Which of 13 crystals of three elements has a density of 5.96 g/cm³, within 0.20 g/cm³? Density is calculated for one candidate at a time with r2SCAN+D3(BJ) in VASP 6.6.1. The following table lists the known mean atomic mass of each candidate.

```
candidate  structure  mean atomic mass (u)
Zr2Se3S        P-3m1                 75.24
Ti4Se7S         P3m1                 64.69
W2SeS3         P-6m2                 90.47
SbAsO4        P2_1/m                 43.45
Ga2TeSe2        R-3m                 85.00
SrSnO3        I4/mcm                 50.87
GaB3N4          C2/m                 19.77
Ga3AlN4           Pm                 36.52
AlBP2           Pmm2                 24.93
ZrTiSe4         P2/m                 75.83
TaSnSe4         P2/m                102.59
LiSi2N3       Cmc2_1                 17.52
TiSeS         P6_3mc                 52.97
```

In earlier results for crystals of three elements, mean atomic mass and density mostly rise together: a higher mean atomic mass means a higher density. This informs which candidate is tried. The search starts with Ti4Se7S, which gives 4.95 g/cm³. The value is too low. Ga2TeSe2, whose mean atomic mass is higher at 85.00 u, is calculated next and gives 6.01 g/cm³. The result matches 5.96 g/cm³, so this crystal is the one sought. The search ends after two runs.